Selecting a crystal from crystals that contain ruthenium by its maximum zone-centre phonon frequency without LO shift

The question in this part is which of 10 crystals that contain ruthenium has a maximum zone-centre phonon frequency without LO shift of 211 cm⁻¹, within 10 cm⁻¹, where the maximum zone-centre phonon frequency without LO shift is calculated for one candidate at a time with PET-OMat-S in UPET.

The table below lists the known mean atomic mass of all the candidates.

| candidate | mean atomic mass (u) |
|---|---|
| Ta2Co3Ru3 (Pmmm) | 105.2 |
| Co2PtRuSi4 (Pm) | 65.8 |
| NiAg2Ru (Heusler) | 93.9 |
| Zr2RuN3 (P-3m1) | 54.3 |
| Al4CuRu (I422) | 45.4 |
| Ti2TaRu4Mo (P4/mmm) | 97.1 |
| HfPdRuSi2 (I-4m2) | 88.4 |
| Co3RuSi8 (C2/m) | 41.9 |
| NiCu3Ru (I4mm) | 70.1 |
| Ti4Co4NiRu (P4/mmm) | 58.7 |

Since earlier results for crystals that contain ruthenium show that a higher mean atomic mass generally comes with a lower maximum zone-centre phonon frequency without LO shift, this was used as a guide in the search.

The search begins with Zr2RuN3, for which the calculation gives 533 cm⁻¹. This is too high, so the next candidate should have a higher mean atomic mass: Ta2Co3Ru3, with a mean atomic mass of 105.2 u, which gives 218 cm⁻¹. Since this result lies within the tolerance, this crystal is the one being looked for, and the search was complete after two runs.